## Search among crystals that contain molybdenum for a given formation energy

Which of 10 crystals that contain molybdenum has a formation energy within 0.0300 eV/atom of −0.1656 eV/atom? Candidates are calculated one by one with rSCAN in VASP 6.6.1. The candidates and their known mean atomic mass are as follows.

```
candidate	mean atomic mass (u)
CrMo7N8 (P3m1)	52.23
Al5Mo (P6_322)	38.48
TiNiWMo (F-43m)	96.59
NbMoN2 (P6_3/mmc)	54.22
Al10WMo (P312)	45.80
WMoSb2 (P-6m2)	130.83
AlMoN2 (P3m1)	37.74
HfMoCN (P3m1)	75.11
TaMo2N3 (R32)	69.15
MoSiGe (P3_212)	65.55
```

The choice is guided by earlier results for crystals that contain molybdenum: a higher formation energy is mostly found where the mean atomic mass is higher.

Starting with NbMoN2, the result is −0.8467 eV/atom.

To bring the value up, TiNiWMo is calculated next, with a higher mean atomic mass of 96.59 u. It yields −0.0261 eV/atom.

Above target. Next is HfMoCN, chosen for its lower mean atomic mass (75.11 u), with the result −0.7590 eV/atom.

The search ends without a match. Judging from the results so far and the rule guiding the search, the wanted crystal should have a mean atomic mass between 75.11 u and 96.59 u, but none of the remaining candidates falls in that range. The closest result was that of TiNiWMo, at −0.0261 eV/atom.